Here is a search problem. Which of these 11 films with (110) faces that contain palladium has a net spin moment per atom of 0.8 μB to within 0.1 μB? We answer it with GPAW 26.7.0 at the PBEsol level, one candidate after another.

We start from the density of states near the Fermi level of the candidates, which earlier calculations provide:

```json
[
  {"candidate": "MnFeNiPd(110)", "crystal structure": "Pmm2", "film": "8.5 Å", "DOS within 0.2 eV of the Fermi level (states/eV per atom)": 0.82},
  {"candidate": "Fe3Pd(110)", "crystal structure": "Fm-3m", "film": "8.3 Å", "DOS within 0.2 eV of the Fermi level (states/eV per atom)": 0.96},
  {"candidate": "Fe2PdPt(110)", "crystal structure": "Pmmm", "film": "8.7 Å", "DOS within 0.2 eV of the Fermi level (states/eV per atom)": 0.90},
  {"candidate": "Ni3Pd(110)", "crystal structure": "Pmmm", "film": "8.3 Å", "DOS within 0.2 eV of the Fermi level (states/eV per atom)": 1.71},
  {"candidate": "CoNiPd(110)", "crystal structure": "I4mm", "film": "9.2 Å", "DOS within 0.2 eV of the Fermi level (states/eV per atom)": 1.23},
  {"candidate": "Co3Pd(110)", "crystal structure": "Pmmm", "film": "8.3 Å", "DOS within 0.2 eV of the Fermi level (states/eV per atom)": 0.99},
  {"candidate": "FeCoPd(110)", "crystal structure": "I4mm", "film": "7.8 Å", "DOS within 0.2 eV of the Fermi level (states/eV per atom)": 1.09},
  {"candidate": "Co4CuPd(110)", "crystal structure": "–", "film": "7 Å, Cu at the surface", "DOS within 0.2 eV of the Fermi level (states/eV per atom)": 0.93},
  {"candidate": "Co2Pd(110)", "crystal structure": "I4/mmm", "film": "9.2 Å", "DOS within 0.2 eV of the Fermi level (states/eV per atom)": 1.02},
  {"candidate": "MnPd(110)", "crystal structure": "CsCl type", "film": "13.0 Å", "DOS within 0.2 eV of the Fermi level (states/eV per atom)": 0.51},
  {"candidate": "Co5Pd(110)", "crystal structure": "P4/mmm", "film": "5.4 Å", "DOS within 0.2 eV of the Fermi level (states/eV per atom)": 1.39}
]
```

Earlier results for films with (110) faces that contain palladium show that those with a higher density of states near the Fermi level mostly have a smaller net spin moment per atom. We use this to guide the choice.

Our first calculation is for Fe3Pd(110), and it gives a net spin moment per atom of 2.2 μB.

Since the result exceeds the target, the next candidate has a higher density of states near the Fermi level. This is Ni3Pd(110) (1.71 states/eV per atom), which gives 0.6 μB.

Since the result is too low, Co5Pd(110) comes next. Its density of states near the Fermi level of 1.39 states/eV per atom is lower. The calculation gives 1.6 μB.

The search ends without finding a suitable crystal. By our rule and the values computed so far, the density of states near the Fermi level should lie between 1.39 states/eV per atom and 1.71 states/eV per atom, yet none of the remaining candidates falls there. The closest result was for Ni3Pd(110), which gave 0.6 μB.